Reaching a chosen minimum direct gap in BN (P6_3/mmc) by adjusting biaxial strain in the (0001) plane

For BN (P6_3/mmc), we search for the biaxial strain in the (0001) plane that yields a minimum direct gap of 3.469 eV, allowing a deviation of 0.009 eV. Each trial is a calculation with rev-vdW-DF2 in Quantum ESPRESSO 7.5. The settings available for the runs are limited to -0.75, 0, +0.75 and +1.5 %.

Starting at 0 %, we obtain 3.532 eV. The result is too high, but a single run leaves the direction open. A second calculation at +1.5 % gives 3.415 eV. A linear estimate from the last two runs places the target at roughly +0.81 %, so the next run is at the nearest available setting, +0.75 %. It gives 3.474 eV. This lies within the tolerance of the target, so the search ends here.